### Finding the biaxial strain in its plane that gives Bi3SbTe6 (single layer) a target minimum direct gap

Using LDA in GPAW, we looked for the biaxial strain in its plane at which the minimum direct gap of Bi3SbTe6 (single layer) equals 0.981 eV to within 0.008 eV. These calculations start from structures that had already been relaxed with r2SCAN. Only the settings 0, +0.8, +1.6 and +3.2 % are available for runs, so the search is limited to these.

The first run, at 0 %, gives 1.141 eV. Since the extreme setting we began with gave a value that was too high, the search could only proceed in one direction. Running +1.6 % next gave 1.035 eV.

The change was in the right direction but not large enough, so the next run at +3.2 % goes further and gives 0.983 eV. This lies within the tolerance of the target, so the search ends here, after three runs.